To find where the net spin moment per atom of Co3Pt (Cu3Au type) comes to 1.367 μB, within 0.004 μB, we vary the pressure and calculate each setting with PBEsol in VASP. Each candidate setting must come from this list: 0, 5, 10, 15 and 20 GPa.

We start at 0 GPa and obtain 1.386 μB. The search starts at an extreme setting, and the value there is too high. That leaves only one direction to go. Setting 10 GPa comes next and yields 1.348 μB. Drawing a straight line through the two latest points puts the target near 5.0 GPa. At 5 GPa, the nearest setting we can use, the value is 1.368 μB. This result lies close enough to the target of 1.367 μB, and the search ends after three runs.

Here are all the runs, in the order they were made.

| pressure (GPa) | net moment per atom (μB) |
|---|---|
| 0 | 1.386 |
| 10 | 1.348 |
| 5 | 1.368 |